**Tuning the band gap of Zr3HfO8 (P1) through the biaxial strain in the (001) plane**

The goal is to find the biaxial strain in the (001) plane at which the band gap of Zr3HfO8 (P1) comes to 5.73 eV, give or take 0.02 eV. The tool for this is HSE06@PBE, run in GPAW. These calculations start from structures relaxed with PBE. The calculations could be run only at -4.5, -3, -1.5 and 0 %.

We start at -4.5 %. The result is 5.95 eV.

The first result, from an end of the range, was too high. All remaining settings lie on one side of it. The next choice is -1.5 %. That run returns 5.73 eV. This meets the target closely enough, and the search ends.